We searched 16 films that contain copper for one with a work function of 4.77 eV, within 0.06 eV, computing the work function of each candidate in turn with PBE in the unnamed code. Earlier calculations provide the mean nearest-neighbour distance for the candidates, as summarised in the table.

```
candidate          crystal structure                     film  mean nearest-neighbour distance (Å)
Cu5Au(001)                         –  13 Å, Cu at the surface                                2.579
InCu2Sb(11-20)                 P-6m2                   10.5 Å                                2.605
Cu3Se2(100)                  P-42_1m                   12.8 Å                                2.381
CoCu(100)                       C2/m                    4.1 Å                                2.412
Al5Cu3Rh2(010)                    Cm                    8.2 Å                                2.485
CuAuSn4Bi4(100)                   C2                    9.9 Å                                2.749
Ni3CuSn2(11-20)                P-6m2                    6.5 Å                                2.563
CuAu4(10-11)                    R-3m                    7.6 Å                                2.721
Zn2Cu5(11-20)                   R-3m                    5.3 Å                                2.493
Ca3Cu2Cl2O4(101)              I4/mmm                    7.6 Å                                2.209
NiCuAgSn(110)                      –   9 Å, Sn at the surface                                2.631
Al4Cu3(100)                     C2/m                    8.7 Å                                2.588
Al5Cu5Ag3Ir2(100)                  –   8 Å, Ir at the surface                                2.548
Cu3SbSe4(100)                  I-42m                    5.7 Å                                2.377
TiCu(100)                     P4/nmm                    9.4 Å                                2.573
CuO(101)                    P4_2/mmc                   10.2 Å                                1.896
```

The choice is guided by earlier results for films that contain copper, in which a larger mean nearest-neighbour distance mostly came with a smaller work function.

1. We started with Al5Cu5Ag3Ir2(100), which gives 4.45 eV.
2. The value is below the target, and the next candidate therefore has a smaller mean nearest-neighbour distance. For Cu3Se2(100), with 2.381 Å, the result is 5.44 eV.
3. A straight line through the last two results puts the target at a mean nearest-neighbour distance of about 2.494 Å. Of the remaining candidates, Zn2Cu5(11-20) (2.493 Å) comes nearest, and it gives 4.32 eV.
4. The last two results, taken on a straight line, call for a mean nearest-neighbour distance near 2.448 Å, and the best match remaining, CoCu(100) with 2.412 Å, gives 4.76 eV.

The result falls within the tolerance, so this is the crystal the search was looking for.